Sought is the crystal among 12 crystals that contain zinc with a mean nearest-neighbour distance of 1.71 Å, within 0.02 Å. The mean nearest-neighbour distance is calculated one candidate at a time with PBE+D3(BJ) in VASP.

The mean atomic mass, already known for each candidate, is listed below.

<table>
<tr><th>candidate</th><th>mean atomic mass (u)</th></tr>
<tr><td>Zn5CdTe6 (Amm2)</td><td>100.4</td></tr>
<tr><td>ZnS (P6_3/mmc)</td><td>48.7</td></tr>
<tr><td>ZnSnO2 (Imma)</td><td>54.0</td></tr>
<tr><td>ZnSnO2 (I4mm)</td><td>54.0</td></tr>
<tr><td>ZnBe3O4 (I-42m)</td><td>19.6</td></tr>
<tr><td>ZnCdTe2 (R3m)</td><td>108.2</td></tr>
<tr><td>ZnHgSe2 (P3m1)</td><td>106.0</td></tr>
<tr><td>Cs2Zn3SeN2 (P6/mmm)</td><td>71.1</td></tr>
<tr><td>Zn2TeSe (P3m1)</td><td>84.3</td></tr>
<tr><td>MgZnSn2O4 (P4mm)</td><td>48.9</td></tr>
<tr><td>ZnCd2Cl6 (C2/m)</td><td>55.9</td></tr>
<tr><td>TiZnBi2O6 (P4mm)</td><td>62.7</td></tr>
</table>

Earlier results for crystals that contain zinc show that those with a higher mean atomic mass mostly have a larger mean nearest-neighbour distance. This is used to guide the choice of candidates. For MgZnSn2O4, the first candidate, the mean nearest-neighbour distance comes out as 2.07 Å. Too high. A lower mean atomic mass is chosen next, that of ZnBe3O4 (19.6 u), which yields 1.70 Å. The crystal sought is thus identified after two runs.